We search 13 crystals that contain cadmium for an effective hole mass of 0.53 mₑ, within 0.01 mₑ, calculating one candidate at a time with LDA in Quantum ESPRESSO. Before these calculations, the structures were relaxed with PBEsol, which is not the method used for the values themselves. From earlier calculations, the band gap of each candidate is already known, and the values are listed below.

| candidate | structure | band gap (eV) |
|---|---|---|
| Cd4SeS3 | Pm | 0.67 |
| Mg2ZnCd3Te6 | P31m | 1.08 |
| ZnCdSe2 | P3m1 | 0.48 |
| ZnCd3Te4 | P-43m | 0.60 |
| ZnCd2SeS2 | P3m1 | 0.46 |
| MnCdTe2 | Cm | 0.77 |
| CdPbS2 | R-3m | 0.65 |
| CdS | wurtzite | 0.91 |
| MgZnCd2Se2S2 | P3m1 | 1.18 |
| CaZn2Cd3S6 | P3m1 | 1.23 |
| CdS | P6_3mc | 0.85 |
| CdTe | zinc blende | 0.49 |
| ZnCd3Se4 | P-43m | 0.44 |

Within crystals that contain cadmium, those with a larger band gap have in earlier results mostly shown a larger effective hole mass, so the band gap serves as a guide when choosing among the candidates. We start with MgZnCd2Se2S2 and obtain an effective hole mass of 0.31 mₑ. The result is too low, so we pick CaZn2Cd3S6, which has a larger band gap of 1.23 eV. Its calculation gives 0.53 mₑ. This is the crystal we were looking for, so the search ends here after two runs.